## Adjusting pressure to reach a specified minimum direct gap in SeC2S2N2 (Pnma)

Which pressure gives SeC2S2N2 (Pnma) a minimum direct gap of 2.43 eV, to within 0.01 eV? This is determined by calculations with r2SCAN+D3(BJ) in VASP. Calculations are limited to 0, 0.5, 1 and 1.5 GPa.

The search begins at 0 GPa, which gives 2.56 eV. Too high at the extreme setting, so the next run moves inward. At 0.5 GPa the result is 2.51 eV. The last two results, joined by a straight line, reach the target at about 1.30 GPa. At 1.5 GPa, the nearest available setting, the result is 2.43 eV. This is within the tolerance, and the search ends after three runs.